Among 12 crystals that contain silicon, one with a volume per atom of 23.336 Å³, within 0.800 Å³, is sought. Calculations with PBE in the unnamed code are run one candidate at a time. All candidates have a known mean atomic mass. The table gives these values.

| candidate | structure | mean atomic mass (u) |
|---|---|---|
| SiC4 | C2/m | 15 |
| SiGe3 | I-42d | 61 |
| Si3N4 | P-43m | 20 |
| LiHf3Si | Pm-3m | 114 |
| Mo3Si4 | I4/mmm | 57 |
| Si2BBr | P4mm | 37 |
| Si2Ge | R3m | 43 |
| W3Si | I4mm | 145 |
| SiPb | wurtzite | 118 |
| Si2Br | P4_2/mmc | 45 |
| MnSi | P4/mmm | 42 |
| Si2Bi | P6_3/mmc | 88 |

Among crystals that contain silicon, a higher mean atomic mass mostly goes with a larger volume per atom. This follows from earlier results and guides the search.

The first candidate is Si2Ge. Its volume per atom comes out at 20.312 Å³. The result is below the target. The next choice is SiGe3, with a higher mean atomic mass of 61 u. It gives 22.865 Å³. This matches the target of 23.336 Å³. The search stops with this crystal.